For B2AsN (P-4m2), we search for the strain along [110] under uniaxial stress that brings the volume per atom to 9.30 Å³. A result within 0.02 Å³ counts as a match. The method is PBEsol, and the program is VASP. The runs are limited to -3, -1.5, 0, +1.5 and +3 %.

The first result, at 0 %, is 9.45 Å³.

The value so far is too high. We know that stretching a crystal usually gives it more volume. So the next run used -1.5 %. It gave 9.38 Å³.

A straight line through the last two runs reaches the target at about -3.2 %. The nearest setting we can use is -3 %. It gives 9.30 Å³.

So the target of 9.30 Å³ is met within the tolerance. It took three runs.